Using rigid-ion Morse in LAMMPS, we calculate the change in volume per atom of BaSc2SnO6 (R32) at several settings of the pressure, looking for the one that gives -2.82 % within 0.30 %. Runs are available at 4, 8, 12 and 16 GPa and at no other settings.

The first run, at 12 GPa, gives -6.84 %. Since the value is too low and one run gives no direction, we probe at 8 GPa. This gives -4.91 %. Drawing a straight line through the last two results, we expect the target near 3.7 GPa. We run at 4 GPa, the closest setting we can use, and get -2.67 %. We are now close enough to the target of -2.82 %, and the search is complete after three runs.